I search for the strain along [1-100] under uniaxial stress at which the effective hole mass of WSe2 (P6_3/mmc) comes to 0.72 mₑ, accepting a deviation of 0.01 mₑ. Each run is a GFN1-xTB calculation in tblite 0.8.0. The settings available to me are -1, 0, +1 and +2 %, and nothing in between.

Starting at 0 %, I get 0.77 mₑ. The value is above the target. To learn which direction lowers it, I run a second point at +2 % and get 0.72 mₑ. With this I have met the target of 0.72 mₑ after two runs.